### Crystals that contain oxygen: looking for a given effective electron mass

Our goal is an effective electron mass of 2.320 mₑ, within 0.080 mₑ, among 9 crystals that contain oxygen. We run PBEsol in Quantum ESPRESSO 7.5 on one candidate at a time. All structures used here were first relaxed with r2SCAN. We start from the band gap of each candidate, which earlier calculations provide. The table shows the values.

```
candidate,structure,band gap (eV)
BaTiSO2,P4/mmm,0.6
BaSrHf2O6,I-42m,3.9
ZrHfSiGeO8,I-4,4.3
In2SiGeO7,Cm,2.5
Sr2ZrHfO6,P2_1/c,3.9
ZrO2,C2/m,4.4
SrHfO3,I4/mcm,4.1
Zr2SiGeO8,I-4,4.1
Al3InO6,Pm,1.7
```

For crystals that contain oxygen, earlier results suggest that the band gap and the effective electron mass rise together: a larger band gap mostly means a larger effective electron mass. The choice of candidate follows this rule.

The search begins with SrHfO3. Its effective electron mass is 0.610 mₑ.

Since the result is too low, the next candidate should have a larger band gap. We take ZrO2 (4.4 eV) and get 2.316 mₑ.

This is the crystal we were looking for, so the search stops here.